We have been determining, by calculation with PET-MAD-S 1.6 in UPET, which pressure gives SiC (wurtzite) a lattice parameter a of 3.06 Å to within 0.01 Å. Our runs are restricted to 0, 5, 10 and 20 GPa, which means any answer must come from among these points.

At 0 GPa, the first calculation returned 3.08 Å. Since pressure usually shortens the lattice parameters, and the value found so far was too high, the search shifted to 10 GPa, where the result was 3.03 Å. The last two runs, joined by a straight line, point to about 4.0 GPa. At 5 GPa, the nearest setting we could use, the calculation gave 3.06 Å. That is close enough to the target of 3.06 Å, and no further runs were needed.

To close this part of the report, the table below sets out each run in the order in which it was made.

| pressure (GPa) | a (Å) |
|---|---|
| 0 | 3.08 |
| 10 | 3.03 |
| 5 | 3.06 |